Screening films with (100) faces by ionisation energy

Which of 9 films with (100) faces had an ionisation energy of 4.8 eV, within 0.1 eV? We calculated one candidate after another with LDA in GPAW. Before these calculations, the crystal structures were relaxed with HSE06.

Earlier calculations had given the band gap for every candidate, as listed below.

```
candidate,crystal structure,film,band gap (eV)
BeAg2SnS4(100),I-4,14.1 Å,1.30
CdHgS2(100),Pna2_1,7.2 Å,1.08
Mg2SbN3(100),Cmc2_1,15.4 Å,1.60
Ba2HfSe4(100),I4/mmm,12.8 Å,0.66
TeO2(100),P2_12_12_1,10.7 Å,2.73
SrZnAsF(100),P4/nmm,8.1 Å,0.89
InAlN2(100),Pna2_1,8.6 Å,1.06
Ba2SrS3(100),Immm,11.0 Å,1.58
BiVO4(100),I4_1/amd,3.7 Å,3.13
```

In earlier results for films with (100) faces, the ionisation energy was mostly higher when the band gap was larger. The candidates were chosen with this in mind.

The ionisation energy of Ba2SrS3(100), the first candidate, was 4.0 eV.

This was too low, so the next candidate had a larger band gap: TeO2(100), at 2.73 eV. It gave 6.9 eV.

The linear estimate pointed to a band gap of about 1.90 eV. Among the remaining candidates, Mg2SbN3(100) was nearest with 1.60 eV, and it gave 5.2 eV.

The results from three runs and the search rule narrowed the band gap of the wanted crystal to between 1.58 eV and 1.60 eV. No untried candidate fell inside those bounds, so the search ended without a find. The closest value obtained was 5.2 eV, for Mg2SbN3(100).